Which of 10 films that contain sulfur has an electron affinity of 4.7 eV, within 0.1 eV? We calculate the electron affinity for one candidate at a time, with PBEsol in GPAW 26.7.0 with local orbitals.

For each candidate, the band gap from earlier calculations is listed below.

```
candidate        crystal structure                     film  band gap (eV)
TiCu4S4(001)                 I-42m                   10.5 Å           0.87
GaCuS2(11-20)                 P3m1                    7.5 Å           0.96
Hg2SeS(110)                      –    9 Å, S at the surface           0.62
Zn5Te2S3(110)                    –  10 Å, Te at the surface           1.36
Pb6Te3Se2S(010)               C2/m                   19.9 Å           0.37
Pb2SeS(11-20)                 R-3m                    4.2 Å           1.60
CuInS2(110)                  I-42d                    3.9 Å           1.47
Cd5Se2S3(110)                    –  10 Å, Se at the surface           1.40
Ga2CS(11-20)                   R3m                   10.5 Å           0.98
Cd5S3O2(110)                     –   10 Å, O at the surface           0.74
```

In earlier results for films that contain sulfur, the electron affinity is mostly smaller where the band gap is larger. This is used to pick candidates.

1. Starting with Cd5Se2S3(110), we obtain an electron affinity of 4.3 eV.
2. Too low. We move to a smaller band gap and take Ga2CS(11-20) (0.98 eV), which gives 4.1 eV.
3. The result for Ga2CS(11-20) moved away from the target, against the rule of thumb, so band gap is not all that counts. The search continues. Since the value is too low, we pick Hg2SeS(110), whose band gap is smaller at 0.62 eV. The result is 4.9 eV.
4. A straight line through the last two results meets the target at a band gap of about 0.71 eV, so we calculate Cd5S3O2(110), the nearest remaining at 0.74 eV, and get 4.7 eV.

This crystal is therefore the one looked for. Search complete after four runs.